### Ionisation energy as a selection criterion for films with (11-20) faces

A crystal is sought among 12 films with (11-20) faces whose ionisation energy lies within 0.03 eV of 4.85 eV. The candidates are calculated in turn with LDA, run in PySCF 2.15.1. Structural relaxation preceded the calculations and was done with PBEsol.

Earlier calculations have already determined the band gap of each candidate. These values are listed here.

```
candidate          crystal structure                     film  band gap (eV)
SnPb4Te4Se(11-20)                R3m                    9.1 Å          0.704
CdS(11-20)                 NiAs type                   11.5 Å          0.960
Pb2SeS(11-20)                   R-3m                    8.5 Å          1.028
Cd2SnPb2S5(11-20)                R3m                    6.0 Å          0.258
SiGe2Pb(11-20)                   R3m                    4.2 Å          0.384
Hg5Se4S(11-20)                   R3m                    4.3 Å          1.128
AlBSbAs(11-20)                  P3m1                    5.6 Å          0.166
AlSb(11-20)                 wurtzite                   10.9 Å          1.111
HgSe(11-20)                 wurtzite                    8.7 Å          0.768
Ge2SnS3(11-20)                  P3m1                    5.8 Å          0.531
CdHgTeS(11-20)                   R3m                    6.6 Å          0.968
Hg2Pb3Te5(11-20)                   –  11 Å, Hg at the surface          0.168
```

For films with (11-20) faces, earlier results indicate that a larger band gap mostly goes with a higher ionisation energy. The search uses this relation.

We start with CdHgTeS(11-20), which gives 5.43 eV.

The result is above the target. The next candidate should have a smaller band gap, and SnPb4Te4Se(11-20) (band gap 0.704 eV) gives 4.91 eV.

The last value is too high. Choosing a smaller band gap leads to Ge2SnS3(11-20), with a band gap of 0.531 eV, which gives 4.90 eV.

This is too high, so a crystal with a smaller band gap is taken next: SiGe2Pb(11-20), with 0.384 eV. It gives 4.85 eV.

This matches the target of 4.85 eV within the tolerance. The crystal sought has been found.